Selecting a crystal by ionisation energy among films that contain thorium

Task: among 11 films that contain thorium, find one with an ionisation energy of 5.0 eV (tolerance 0.2 eV). Method: r2SCAN, in the unnamed plane-wave code, one candidate per run. For each candidate, the band gap is already available from earlier calculations:

```
candidate       crystal structure    film  band gap (eV)
ThSeO(100)                 P4/nmm   6.0 Å          2.374
ThGeO4(001)                I4_1/a   5.7 Å          4.418
ThTi2O6(010)                 C2/m   7.6 Å          3.550
ThSO(100)                  P4/nmm   9.8 Å          2.318
ThNa2F6(10-10)              P-62m  15.6 Å          7.170
ThAgPO(100)                P4/nmm   4.0 Å          0.471
ThCl4(110)               I4_1/amd  17.9 Å          4.081
ThSbTe(100)                P4/nmm   8.8 Å          0.558
ThPdSn(110)          half-Heusler   9.5 Å          0.240
ThBaTe4(110)                 C2/m   5.7 Å          1.374
Th2CeO6(001)                 Immm  11.7 Å          1.982
```

Earlier results for films that contain thorium show that those with a larger band gap mostly have a higher ionisation energy. This guides the choice among the candidates.

1. First, Th2CeO6(001). Result: 4.7 eV.
2. Since the last result is too low, the next candidate has a larger band gap: ThSeO(100), at 2.374 eV, giving 4.9 eV.

This crystal is the one sought, and the search ends.